# Selection among crystals that contain ruthenium by maximum zone-centre phonon frequency without LO shift

Among 15 crystals that contain ruthenium, one with a maximum zone-centre phonon frequency without LO shift of 106 cm⁻¹ to within 20 cm⁻¹ is sought. Candidates are calculated one after another, using MACE-MPA-0 in MACE. The candidates and their known mean atomic mass are listed below.

```
candidate          mean atomic mass (u)
CaRu2O6 (P-31m)                      38
FeNi2Ru (Heusler)                    69
Ru2W2Si7Ge (Pm)                      70
CoRuMo2 (P4/mmm)                     88
Al3Ru2 (P-3m1)                       57
CuRu3 (P-6m2)                        92
Ru4Si3C (R3)                         63
NiRu3 (Pmm2)                         90
TiRuWN3 (Pm)                         62
NbRu (WC type)                       97
Ce2AlRuO6 (I4/m)                     50
NbRu3O8 (R-3)                        44
IrRu3Si4 (Pm)                        76
Ni2CuRu (R3m)                        71
RuMoSi4 (Cmme)                       52
```

Earlier results for crystals that contain ruthenium show that those with a higher mean atomic mass mostly have a lower maximum zone-centre phonon frequency without LO shift. This guides the choice of candidates.

1. The first calculation, for Ce2AlRuO6, gives 685 cm⁻¹.
2. As the result lies above the target, CuRu3 is chosen next for its higher mean atomic mass of 92 u. It yields 210 cm⁻¹.
3. This is above the target, so a crystal with a higher mean atomic mass is taken next: NbRu, with a mean atomic mass of 97 u. It gives 95 cm⁻¹.

The result agrees with the target of 106 cm⁻¹ within the tolerance, and this crystal is therefore the one that was sought.